**Finding the biaxial strain in the (001) plane that gives Ta2O5 (C2/c) the wanted band gap**

Using GPAW 26.7.0 with GLLB-SC, I searched for the biaxial strain in the (001) plane at which the band gap of Ta2O5 (C2/c) comes to 5.416 eV, within 0.010 eV. The geometries used here were relaxed with r2SCAN first. The settings we could run are -1.2, 0, +1.2 and +2.4 %. Nothing in between was computed.

Run 1 at 0 % comes out at 5.601 eV.

Above target. To see which way to go, the next run is at -1.2 %, with 5.675 eV.

The last two runs, joined by a straight line, hit the target at roughly +3.0 %. +2.4 % is the nearest setting I can use, and it gives 5.415 eV.

That meets the target of 5.416 eV within the tolerance. The search is finished.